Screening crystals of the NiAs type that contain tellurium for a given lattice parameter c

Using UPET 0.3.1 with PET-OMAD-S, the lattice parameter c is calculated for candidates from 8 crystals of the NiAs type that contain tellurium, one at a time, until one reaches 5.9288 Å within 0.0400 Å.

For each candidate, the mean atomic mass is available in advance, as follows.

```
candidate  mean atomic mass (u)
LuTe                     151.28
CdTe                     120.00
SnTe                     123.16
AsTe                     101.26
BeTe                      68.31
ZrTe                     109.41
TiTe                      87.73
PbTe                     167.40
```

Earlier results for crystals of the NiAs type that contain tellurium show that those with a higher mean atomic mass mostly have a larger lattice parameter c, and this guides the choice of candidates.

Starting with TiTe gives a lattice parameter c of 7.2205 Å.

The result lies above the target. The next choice, BeTe, has a lower mean atomic mass of 68.31 u and gives 5.9345 Å.

With this the search is complete after two runs: this is the crystal required.